Which of these 10 crystals that contain nitrogen has a density of 8.51 g/cm³, within 0.30 g/cm³? I calculate the density one candidate at a time, with PET-OMAD-S in UPET 0.3.1. Each candidate with its known mean atomic mass:

| candidate | structure | mean atomic mass (u) |
|---|---|---|
| MoN | rock salt | 55.0 |
| ZrNb7N8 | C2/m | 53.4 |
| Hf2NbCN2 | I4mm | 81.7 |
| TaNbCN | I-4m2 | 75.0 |
| Al2GaInN4 | R3m | 36.8 |
| Al5InAs3N3 | P3m1 | 43.0 |
| ZrSi4GeN8 | Pm | 27.7 |
| Hf5C2N3 | R-3m | 95.8 |
| Nb2CN | P-6m2 | 53.0 |
| AlGa5PN5 | P3m1 | 39.7 |

Previous results for crystals that contain nitrogen link mean atomic mass and density. Those with a higher mean atomic mass mostly have a higher density, and I choose on that basis.

MoN comes first. It gives 9.23 g/cm³. The result is above the target, so the next pick has a lower mean atomic mass. That is Nb2CN, with 53.0 u, and it gives 8.01 g/cm³. That is below the target. Next is ZrNb7N8, with a higher mean atomic mass of 53.4 u. Result: 8.30 g/cm³. This crystal meets the target. Done after three runs.